**Finding the biaxial strain in the (010) plane that gives Sc2AlGaO6 (Cm) a specified density**

This problem asks for the biaxial strain in the (010) plane that brings the density of Sc2AlGaO6 (Cm) to 4.28 g/cm³, within 0.01 g/cm³. Each run is a PBE calculation in VASP. Calculations can be carried out only at the following settings: -2.4, -1.2, 0, +1.2 and +2.4 %.

Starting at 0 %, the calculation gives 4.14 g/cm³. It is known that stretching a crystal usually lowers its density. As the value so far is too low, the next setting lies on the side this indicates, and the run at -1.2 % gives 4.22 g/cm³.

Taking the last two runs and assuming a straight line, the target is expected near -2.1 %. The nearest possible setting is -2.4 %, and it gives 4.29 g/cm³. The result agrees with the target of 4.28 g/cm³ within the tolerance, so the search is complete after three runs.